Finding the biaxial strain in the (100) plane that gives In2NiAu (P2/m) a chosen mean nearest-neighbour distance

The mean nearest-neighbour distance of In2NiAu (P2/m) is to be brought to 2.6685 Å, within 0.0020 Å, by choosing the biaxial strain in the (100) plane. PBEsol calculations in GPAW 26.7.0 are used. Calculations are available only at -1.5, -0.75, 0, +0.75 and +1.5 %.

The first run, at −0.75 %, gives 2.6483 Å. The result so far was too low. Since stretching a crystal usually moves its atoms apart, the next run used +0.75 %. It gave 2.6650 Å. The step went in the right direction but fell short. At +1.5 %, further along, the value is 2.6742 Å. No available setting met the tolerance. The target of 2.6685 Å lies between the results for +0.75 % and +1.5 %, but neither is close enough. The closer result came from +0.75 %, with 2.6650 Å. A straight line between the two results reaches 2.6685 Å at about +1.04 %.